Choice of biaxial strain in the (001) plane for a target density of MnRh (CsCl type)

For MnRh (CsCl type), the biaxial strain in the (001) plane giving a density of 9.57 g/cm³ (within 0.02 g/cm³) is determined by PBEsol calculations in GPAW 26.7.0. Results can be obtained for -2, -1, 0, +1 and +2 %, but not for intermediate or other settings.

At 0 %, the first run yields 9.74 g/cm³. The current value is too high, and stretching a crystal usually lowers its density. The search therefore moves to +2 %, which yields 9.58 g/cm³. This is within tolerance of the target, 9.57 g/cm³, and the search ends after two runs.